# Exercise: the biaxial strain in the (100) plane that gives ZrTi3O8 (Cm) a chosen band gap

Find the biaxial strain in the (100) plane at which ZrTi3O8 (Cm) has a band gap of 2.74 eV, within 0.01 eV. The runs use PBE in VASP. Only the settings 0, +0.8, +1.6 and +2.4 % can be used for runs.

A first run at 0 % yields 2.79 eV.
An end setting was used first and its value is too high. Only one side is left to search, and +0.8 % comes next, with 2.77 eV.
Not far enough yet. The next run, further along at +1.6 %, gives 2.74 eV.
This is within the tolerance, and the search stops here, after three runs.